The question here is which of 12 crystals of space group Aem2 has a formation energy of -0.434 eV/atom, within 0.030 eV/atom. The formation energy was calculated with PBEsol in VASP 6.6.1, for one candidate at a time. Earlier calculations give the volume per atom of every candidate. These values are collected in the table below.

| candidate | volume per atom (Å³) |
|---|---|
| ZrCdCu2Te4 | 29.33 |
| MgGa2SiAs4 | 23.09 |
| InCuO | 16.65 |
| AlGaInBiSb4 | 33.63 |
| MgZnSnSe4 | 26.40 |
| ZnHg2PbTe4 | 35.49 |
| MgSnSeC | 20.77 |
| Mo2Si3Ge | 13.69 |
| La2TeSO2 | 20.75 |
| CdCu2SnSe4 | 24.25 |
| MgAg2GeSe4 | 25.50 |
| SrHfBi2Sb2 | 29.22 |

In earlier results for crystals of space group Aem2, the volume per atom and the formation energy mostly rise together, so that a larger volume per atom goes with a higher formation energy. We use this to pick candidates.

1. Starting with MgAg2GeSe4, we obtain a formation energy of -0.345 eV/atom.
2. Too high a value calls for a smaller volume per atom. The next candidate is MgGa2SiAs4, at 23.09 Å³, and it gives -0.260 eV/atom.
3. The result for MgGa2SiAs4 moved away from the target, against the rule of thumb, so the volume per atom is not all that matters here. The search continues nonetheless. Since the result is too high, we moved to a smaller volume per atom and calculated MgSnSeC (20.77 Å³), obtaining 0.151 eV/atom.
4. The rule of thumb fails for MgSnSeC, whose result lies further from the target. The volume per atom alone does not determine the outcome, so we proceed with further candidates. Since the result is too high, we moved to a smaller volume per atom and calculated InCuO (16.65 Å³), obtaining -0.450 eV/atom.

With this result, the crystal is identified after four runs.